Search among crystals that contain tellurium for a crystal with a prescribed density

We sought which of 13 crystals that contain tellurium has a density of 7.323 g/cm³, within 0.200 g/cm³, calculating the density one candidate at a time with PBE in VASP. Each candidate's mean atomic mass, known in advance, is listed below.

```
candidate   structure  mean atomic mass (u)
ScGa3Te        P6/mmm                 76.34
Pb3Te2Se           P1                159.30
Be3Te2S        Cmc2_1                 52.38
NaInTe          P-6m2                 88.47
Be3TeSe2        I-4m2                 52.10
Mg3CdTe4         P3m1                 86.97
Be3Te             R3m                 38.66
Pt3Te      Cu3Au type                178.21
Bi2Te2O          R-3m                137.83
Mg5Te          P6/mmm                 41.52
Si3Sb2Te       P4/mmm                 75.90
Cd6Te          P4/mmm                114.58
HfTeSe5          P3m1                100.14
```

Among crystals that contain tellurium, a higher mean atomic mass has mostly gone with a higher density in earlier results, and the choice of candidates is guided by this.

A first calculation for Be3Te2S gives 4.420 g/cm³.

Since the result falls short of the target, we moved to a higher mean atomic mass and calculated Mg3CdTe4 (86.97 u), obtaining 4.131 g/cm³.

For Mg3CdTe4, the result moved away from the target rather than toward it, indicating that more than the mean atomic mass is at play. As the result is too low, Cd6Te was taken next because of its higher mean atomic mass, 114.58 u, and it gives 7.268 g/cm³.

With this result, the search has found the crystal it was looking for, after three runs.